## Matching a target effective hole mass within crystals of four elements

This search covered 8 crystals of four elements and sought an effective hole mass of 0.78 mₑ, within 0.06 mₑ. Each candidate was calculated individually with RPBE+D3 using VASP. All calculations used structures previously relaxed with PBEsol. Values of the band gap from earlier calculations were available for all candidates and are given below.

| candidate | band gap (eV) |
|---|---|
| Sr2Ca2GeSn (Pmn2_1) | 0.363 |
| Sr4Ca4Ge3Sn (Pm) | 0.408 |
| MgZnSn2O6 (R3) | 2.119 |
| Sr4Ca4GeSn3 (Pm) | 0.322 |
| Al2Ga4SbP5 (Pm) | 0.672 |
| Na2Zn2SeC (P4mm) | 0.657 |
| Al2Ga4SbAs5 (Pm) | 0.316 |
| Mg2SiGeN4 (Pc) | 3.534 |

The selection relied on a trend observed earlier for crystals of four elements: where the band gap was larger, the effective hole mass was mostly larger as well.

We began with Sr4Ca4GeSn3, which gave 0.37 mₑ. To raise the result, we selected Na2Zn2SeC, whose band gap of 0.657 eV was larger, and obtained 0.81 mₑ. The result met the target of 0.78 mₑ within the tolerance, and this crystal was taken as the one sought.